At which biaxial strain in the (001) plane does the band gap of Mn2SeSO8 (Amm2) come to 2.056 eV, within 0.005 eV? The question was answered with PBE+U calculations carried out in SIESTA 5.4.2. Before these calculations, all structures were relaxed with r2SCAN. Runs are available at -1, 0, +1 and +2 % and at no other settings, which means the setting in question can only be one of these.

The search begins at -1 %, where the result is 2.130 eV. With the first run placed at an extreme setting and its result too high, the remaining choices all lay on one side of it. The search therefore continued with +1 %, and the result there was 2.059 eV. The result is within the tolerance of the target, which concludes the search.